Target: a lattice parameter a of 7.82 Å for Hf5CN4 (I4/m), within 0.06 Å. To get there, the share of N replaced by P is changed and each run is calculated in VASP with r2SCAN. The available settings are 0, 25, 50, 75 and 100 %, and no others can be run.

The first setting tried is 0 %, which gives 7.18 Å. With the first run at the end of the range and the result too low, the search can only go one way. 50 % comes next and gives 7.64 Å. Drawing a straight line through the two latest results points to roughly 70 %. At 75 %, the nearest setting, the value is 7.92 Å. No setting meets the tolerance. The target of 7.82 Å lies between the results of 50 % and 75 %, which are neighbours, but neither is close enough. Closest is 75 %, at 7.92 Å. A straight line between the two results reaches the target at about 66 %.